# Selecting from crystals that contain magnesium a crystal of given volume per atom

To identify, among 11 crystals that contain magnesium, a crystal with a volume per atom of 22.482 Å³ to within 0.600 Å³, r2SCAN calculations in the unnamed plane-wave code are carried out for one candidate after another. The candidates, together with their mean atomic mass, already known, are set out below.

```
candidate   structure  mean atomic mass (u)
MgZnH3F          Amm2                 18.62
Mg2SnO4          Imma                 33.05
MgZn4S4O         Imm2                 43.01
MgSnSe3           R-3                 75.99
Mg4BeCdTe6         Cm                 82.02
MgGeP2         Pna2_1                 39.72
MgCdS2          P-3m1                 50.21
Mg2SiSnN4          Pm                 31.43
Mg3VO4          Pm-3m                 23.48
MgZr3          I4/mmm                 74.49
Li2MgSn        P4/mmm                 39.22
```

Among crystals that contain magnesium, a higher mean atomic mass has generally gone together with a larger volume per atom in earlier results. The search makes use of this.

1. The calculation for MgSnSe3, the first candidate, yields 24.643 Å³.
2. Being too high, the result points towards a lower mean atomic mass. The choice falls on MgZr3 (74.49 u), which gives 22.512 Å³.

The target of 22.482 Å³ is matched to within the tolerance, and the search among the crystals stops here.